To find out which pressure brought the density of Cu2AgSb (F-43m) to 9.07 g/cm³ (within 0.02 g/cm³), I did a series of calculations in GPAW with r2SCAN. The set of settings open to calculation was 0, 2, 4 and 6 GPa, and nothing else.

I started at 6 GPa, which gave 9.38 g/cm³. The result so far was too high, and pressure raises the density. That pointed to 4 GPa as the next setting, which gave 9.22 g/cm³.

Drawing a straight line through the last two results put the target at roughly 2.1 GPa, so I ran the closest available setting, 2 GPa. It gave 9.06 g/cm³. That matched the target of 9.07 g/cm³ within the tolerance, so I stopped.